# Finding the biaxial strain in the (001) plane that gives AsPO4 (Pnma) a chosen minimum direct gap

At which biaxial strain in the (001) plane does the minimum direct gap of AsPO4 (Pnma) reach 4.80 eV, within 0.01 eV? Calculations with PBE+rVV10L in VASP 6.6.1 answer this. Before these calculations, the structures had been relaxed with another method, PBE+D3(BJ). Calculations are available only at the following settings: -2.4, -1.6, -0.8 and 0 %.

The first run, at 0 %, gives 4.85 eV. Since the first run already sat at one end of the range of settings and its value was too high, the remaining candidates all lie on one side of it. Of these, -0.8 % comes next, and it gives 4.83 eV. The last step went the right way but not far enough, so the next run is at -1.6 %, further on. It gives 4.79 eV. The result lies within the tolerance, so no further runs are needed.